**Which of the films that contain indium has the ionisation energy I was after**

The question is which of 11 films that contain indium has an ionisation energy of 4.0 eV, within 0.1 eV. I calculated the ionisation energy one candidate at a time with LDA in VASP 6.6.1. The structures were relaxed beforehand with r2SCAN, not with the method used for these values.

From earlier calculations I already had the band gap of each candidate:

| candidate | crystal structure | film | band gap (eV) |
|---|---|---|---|
| Na3In2CoO6(010) | C2/m | 9.4 Å | 0.468 |
| YScInN3(010) | Imm2 | 7.0 Å | 1.101 |
| Al3InBAs5(11-20) | R3m | 7.9 Å | 0.944 |
| In2CuAsSe2(100) | I-4m2 | 4.2 Å | 0.470 |
| In3SbAsP(100) | Imm2 | 8.7 Å | 0.527 |
| RbInTe2(101) | I4/mcm | 11.3 Å | 1.315 |
| Sc4InN5(010) | Immm | 9.0 Å | 0.640 |
| InI(100) | Cmcm | 9.5 Å | 1.715 |
| TaInO4(001) | P2/c | 10.4 Å | 2.687 |
| Al2In2P3N(11-20) | P3m1 | 9.6 Å | 0.744 |
| Al2In3As5(11-20) | R3m | 8.4 Å | 1.091 |

Among films that contain indium, a larger band gap has mostly gone with a higher ionisation energy in earlier results. I relied on that when picking candidates.

For Al3InBAs5(11-20), my first candidate, the ionisation energy is 5.3 eV.

With the value too high, the next candidate is Na3In2CoO6(010), with a smaller band gap (0.468 eV). It yields 4.0 eV.

This crystal is the one I was searching for.